## Selecting from crystals that contain hydrogen by band gap

Using LDA in Quantum ESPRESSO, the band gap is calculated candidate by candidate until one of the 11 crystals that contain hydrogen comes within 0.2 eV of 1.8 eV. The geometries come from an earlier relaxation with r2SCAN+D3(BJ).

Already available for all candidates is the mean atomic mass, given in this table.

```
candidate,mean atomic mass (u)
PTeH2C8F3 (P-1),20.9
LiHO (P4/nmm),8.0
SiH (P-3m1),14.5
H2C5S2BrN2 (P2_1/c),19.5
PH2C8SF3 (P-1),14.5
H2O (I4_1/amd),6.0
ZnAg2SiH8 (P3m1),26.4
HgH4C3NCl2 (P-1),29.6
H2C7S6 (P-1),18.6
H2O (Cmc2_1),6.0
H5C7 (P2_1),7.4
```

Among crystals that contain hydrogen, a higher mean atomic mass has mostly gone with a smaller band gap in earlier results, and the search uses this as a guide.

1. The search begins with LiHO, which gives 4.2 eV.
2. The result exceeds the target. Moving to a higher mean atomic mass, the next candidate is H2C7S6 (18.6 u), which gives 0.9 eV.
3. The result falls short of the target. Moving to a lower mean atomic mass, the next candidate is SiH (14.5 u), which gives 1.9 eV.

With this result, the search has found its crystal.